At which share of Al replaced by Ti does the lattice parameter a of Al2O3 (R-3c) reach 4.92 Å, within 0.02 Å? Calculations with PBEsol in GPAW 26.7.0 answer this. Calculations are available only at the following settings: 0, 25, 50, 75 and 100 %.

We start at 75 % and obtain 5.00 Å.
The value is too high. Since one run cannot tell us in which direction to move, we try a second setting, 50 %, and obtain 4.97 Å.
A straight line through the last two runs reaches the target at about 8 %. The nearest available setting is 0 %, which gives 4.79 Å.
From a straight line through the two most recent results, the target lies at about 36 %. So the next run is at 25 %, the nearest available setting. It gives 4.89 Å.
Since 25 % and 50 % are adjacent settings and their results bracket 4.92 Å without either being close enough, no setting satisfies the target. The best we can do is 25 %, which gives 4.89 Å. A straight line through the two results crosses the target near 34 %.